This memo describes a search for the pressure at which AlBN2 (Pmmn) has a lattice parameter b of 4.965 Å, within 0.020 Å. Each run is a calculation with rev-vdW-DF2 in VASP. Runs are possible at 0, 1.5, 3 and 6 GPa and at no other setting.

The first run, at 1.5 GPa, gives 5.270 Å.

The value so far is too high. Since pressure usually shortens the lattice parameters, the next run moves to 3 GPa, which gives 5.150 Å.

From the last two runs, a linear estimate places the target near 5.3 GPa. The run at 6 GPa, the nearest available setting, gives 4.965 Å.

That is within the accepted range of the target, so the search finishes here.

The following table gives each run in turn, in the same order as the calculations were done.

| pressure (GPa) | b (Å) |
|---|---|
| 1.5 | 5.270 |
| 3 | 5.150 |
| 6 | 4.965 |